## Control of the band gap of Ba3CaNb2O9 (P-3m1) by the biaxial strain in the (0001) plane

The band gap of Ba3CaNb2O9 (P-3m1) should reach 2.829 eV, within 0.010 eV. The biaxial strain in the (0001) plane needed for this is found from PBE calculations in Quantum ESPRESSO. Calculations are available only at the following settings: 0, +1, +2 and +3 %.

The first run, at +3 %, gives 2.597 eV. Because the first setting lay at the limit of the range and the value came out too low, only one side is left to search. The run at +1 % gives 2.757 eV. A straight line through the two latest runs gives about +0.1 %. Rounded to the nearest setting, 0 %, the run yields 2.835 eV. With this value inside the tolerance, the search is complete after three runs.